Calculations with PBEsol in Quantum ESPRESSO are used to determine the biaxial strain in the (0001) plane at which GaInN2 (P3m1) has a bulk modulus of 164 GPa, to within 1 GPa. No settings other than -3, -2, -1 and 0 % were considered in the runs.

We begin at 0 %, where the calculation yields 156 GPa. Starting from an end setting, the search obtained a value below the target, so only settings on the opposite side remain under consideration. Of these, −1 % is taken next and gives 164 GPa. With the result now inside the tolerance, the search ends. It required two runs in all.